Using Quantum ESPRESSO at the PBEsol level, I search for the pressure that brings the minimum direct gap of BaSe (rock salt) to 1.893 eV, with a tolerance of 0.020 eV. I could only run calculations at 0, 1.5, 3 and 6 GPa, so the answer is restricted to these settings.

I start at 3 GPa and obtain 1.859 eV. The value so far falls short of the target. To find the right direction, I make a second run at 1.5 GPa and find 1.941 eV. I end this search without a suitable setting. The target of 1.893 eV falls between the results of the neighbouring settings 1.5 GPa and 3 GPa, and both lie outside the tolerance. The better of them is 3 GPa, giving 1.859 eV. A straight-line estimate between them puts the target near 2.4 GPa.